The aim here is to find the share of Mo replaced by Au for which Mo (bcc) has a volume per atom of 16.44 Å³, to within 0.08 Å³. Calculations were carried out with LAMMPS 22 Jul 2025 at the EAM level. Runs are available at 0, 25, 50, 75 and 100 % and at no other settings.

Starting at 100 %, we obtain 17.25 Å³. Since the first run was made at an extreme setting and the value obtained was too high, the remaining settings all lie on one side. Of these, 50 % is the next, and it gives 16.63 Å³.

A linear estimate based on the last two points places the target near 35 %. We therefore ran at 25 %, the closest setting available, and obtained 16.42 Å³. With the target of 16.44 Å³ now matched within the tolerance, the search ends after three runs.